# Searching crystals of space group P-6m2 for a wanted maximum zone-centre phonon frequency without LO shift

The question was which of these 8 crystals of space group P-6m2 has a maximum zone-centre phonon frequency without LO shift of 1384 cm⁻¹, give or take 20 cm⁻¹. I ran the candidates one by one with vdW-DF-cx in SIESTA.

From earlier calculations, the candidates have the following mean nearest-neighbour distances.

| candidate | mean nearest-neighbour distance (Å) |
|---|---|
| GaBSbN | 2.0420 |
| InBSbN | 2.1255 |
| BN | 1.4587 |
| AlBSbN | 2.0239 |
| NbPBr | 2.5944 |
| ZnSiN2 | 1.8238 |
| HfWN2 | 2.1882 |
| Ni2PI | 2.4404 |

Earlier results help here. For crystals of space group P-6m2, those with a larger mean nearest-neighbour distance mostly show a lower maximum zone-centre phonon frequency without LO shift. So the mean nearest-neighbour distance guides the search.

I started with Ni2PI, which gave 309 cm⁻¹. The result was below the target. So I went to a smaller mean nearest-neighbour distance and chose BN (1.4587 Å). That gave 1392 cm⁻¹. This one fits, so I stopped here.